At which strain along [0001] under uniaxial stress does the effective electron mass of ZrSi3GeSnN8 (R3m) reach 0.201 mₑ, within 0.005 mₑ? Calculations with LDA in CP2K are used to answer this. The structures used here are those obtained from a preceding relaxation with r2SCAN. Calculations are available at -1.2, 0, +1.2 and +2.4 % and at no other settings.

At 0 %, the starting point, the result is 0.233 mₑ. With only one value, and that one above the target, the direction of the next step is not yet known. A run at +2.4 % is therefore added, giving 0.180 mₑ. A straight line through the last two runs reaches the target at about +1.4 %. The nearest available setting is +1.2 %, which gives 0.202 mₑ. With this result inside the tolerance, the search stops here, having taken three runs.